## Selection of a crystal with a target mean nearest-neighbour distance from crystals of space group P2_1/c

Which of 13 crystals of space group P2_1/c has a mean nearest-neighbour distance of 2.2126 Å, within 0.0500 Å? The candidates are calculated one by one with SevenNet-l3i5+D3(BJ) in SevenNet.

The known mean atomic masses of the candidates are listed in the table below.

| candidate | mean atomic mass (u) |
|---|---|
| Se3Cl2 | 62 |
| HfSiO4 | 45 |
| Ca2HfSnO6 | 47 |
| NbNO | 41 |
| LiCdN | 44 |
| SrSnO2 | 60 |
| LiZnN | 29 |
| KAuO2 | 67 |
| As2Se3 | 77 |
| H8C9S | 8 |
| H8SeC9 | 11 |
| SiGeO4 | 27 |
| CuTe2Cl | 89 |

Among crystals of space group P2_1/c, a higher mean atomic mass has mostly gone with a larger mean nearest-neighbour distance in earlier results, and the search makes use of this.

The first crystal calculated is H8SeC9, with the result 1.2067 Å.

The result lies below the target. Moving to a higher mean atomic mass, the next candidate is KAuO2, at 67 u, and it gives 2.1804 Å.

This identifies the crystal sought, after two runs.